At which biaxial strain in the (0001) plane does the mean nearest-neighbour distance of Al2O3 (R-3c) reach 1.875 Å, within 0.001 Å? Calculations with SevenNet-0 in SevenNet answer this. Calculations can be run at -3, -2, -1 and 0 % only.

The first run, at -3 %, gives 1.845 Å. So far the result is too low, and because stretching a crystal usually moves its atoms apart, the search moves to -2 %: 1.854 Å. The last two runs, joined by a straight line, put the target at about +0.3 %. The run at 0 %, nearest available, gives 1.874 Å. This is within the tolerance. The search is complete after three runs.

Each run described above appears in the following table, in chronological order.

<table>
<tr><th>strain (%)</th><th>mean nearest-neighbour distance (Å)</th></tr>
<tr><td>-3</td><td>1.845</td></tr>
<tr><td>-2</td><td>1.854</td></tr>
<tr><td>0</td><td>1.874</td></tr>
</table>